## Search among crystals of space group P4/mmm for a given elastic constant C11

Which of 11 crystals of space group P4/mmm has an elastic constant C11 within 10 GPa of 354 GPa? Candidates are calculated one by one with r2SCAN in the unnamed plane-wave code. For each candidate, the volume per atom from earlier calculations is given below.

```
candidate  volume per atom (Å³)
NiRuSi4                   13.86
RbKBr2                    33.30
ZrHfSiGe                  19.78
GaPb2SbO6                 12.52
Mg5ZnO6                    9.37
Li5MoAs2N                 13.51
Ti2Al5W                   15.50
Cs2TaNbO6                 13.94
ZnPt                      14.15
Zr2HfTiN4                 11.40
Al4GaCo5                  11.30
```

The candidates are crystals of space group P4/mmm. For such crystals of space group P4/mmm, earlier results link a larger volume per atom with a lower elastic constant C11 in most cases. The choice relies on this link.

1. The search starts with ZnPt, which gives 329 GPa.
2. Since the value is below the target, a crystal with a smaller volume per atom is chosen next. This is Li5MoAs2N (13.51 Å³), which gives 109 GPa.
3. For Li5MoAs2N, the result departs from the rule of thumb and moves away from the target. Factors besides volume per atom play a role here. The search proceeds. Since the value is below the target, a crystal with a smaller volume per atom is chosen next. This is Al4GaCo5 (11.30 Å³), which gives 332 GPa.
4. The value falls short of the target, so the search moves to a smaller volume per atom. Mg5ZnO6, at 9.37 Å³, gives 349 GPa.

The result matches the target of 354 GPa within the tolerance, so this crystal is the one sought.